# Band gap of ScGaO3 (R3c) as a function of biaxial strain in the (0001) plane

Runs in SIESTA with PBEsol are used to find the biaxial strain in the (0001) plane at which the band gap of ScGaO3 (R3c) comes to 3.40 eV, to within 0.02 eV. The available settings are -2, -1, 0, +1 and +2 %, and no others.

First run at 0 %: the result is 3.71 eV. That is too high, and one run does not show which way to go. A second run at -2 % gives 3.87 eV. The step took the value further off. On the other side, at +1 %, the result is 3.58 eV. A straight line through the two latest points meets the target at roughly +2.9 %. Next is +2 %, the nearest available, giving 3.39 eV. This is close enough, and the search ends.